Target: a pressure of -4.7 GPa ± 0.3 GPa for ScAl3 (Cu3Au type). The setting varied is isotropic strain, and each run is an LDA calculation in the unnamed plane-wave code. The available settings are limited to +0.6, +1.2, +1.8, +2.4 and +3 %.

At +3 %, the starting point, the result is -7.1 GPa. It is known that compressing the lattice raises the pressure. As the value at this point was too low, +1.8 % was chosen next and returned -4.6 GPa. As this is close enough to the target of -4.7 GPa, no further runs were needed. Between the runs, an interpolated estimate for exactly -4.7 GPa is +1.848 %.